### Finding a crystal with a specified electronic permittivity among crystals that contain oxygen

An electronic permittivity of 3.293, with a tolerance of 0.100, is to be found among 13 crystals that contain oxygen. Each candidate is calculated separately with PBE in Quantum ESPRESSO. All structures were relaxed with PBEsol before these calculations were carried out. For each candidate, minimum direct gap is already known from earlier calculations and is listed here:

```
candidate         structure  minimum direct gap (eV)
ZrHfO4                 Cmmm                      3.7
ZnBe3O4               I-42m                      4.5
SnSiO4                F-43m                      3.0
La2O3                 P-3m1                      4.0
TiO2               P4_2/mnm                      1.9
SrTiO3               I4/mcm                      2.0
Ba2LaTaO6             Fm-3m                      3.6
HfO2               P4_2/mnm                      4.1
Ba2YTaO6              Fm-3m                      3.5
CaTiO3     cubic perovskite                      2.4
BaTiO3     cubic perovskite                      2.0
CO2                P4_12_12                      6.8
ZrO2               P4_2/nmc                      4.2
```

Since earlier results for crystals that contain oxygen show that a lower electronic permittivity is mostly found together with a larger minimum direct gap, the candidates were chosen accordingly. The search begins with SrTiO3. Its electronic permittivity comes out as 6.231. Too high a value is obtained, so the search moves to a larger minimum direct gap. ZnBe3O4, at 4.5 eV, gives 3.443. This is too high, so a crystal with a larger minimum direct gap is taken next: CO2, with a minimum direct gap of 6.8 eV. It gives 3.256. The result lies within tolerance, so this is the crystal being searched for.